It was to be determined at which biaxial strain in the (0001) plane the in-plane stress of In3AsP2 (P3m1) comes to −0.941 GPa within 0.200 GPa. Calculations were performed with tblite at the GFN1-xTB level. Only the settings -1.5, -0.75, +0.75 and +1.5 % can be used for the runs.

The first run, at +1.5 %, gave 1.547 GPa. So far the result is too high. It is known that more stretching needs more tensile stress. Accordingly, +0.75 % is chosen as the next setting, and 0.791 GPa is obtained. A straight line through the last two runs reaches the target at about −0.97 %. The nearest available setting, −0.75 %, was used next and gave −0.803 GPa. This lies within the tolerance, and the search is ended.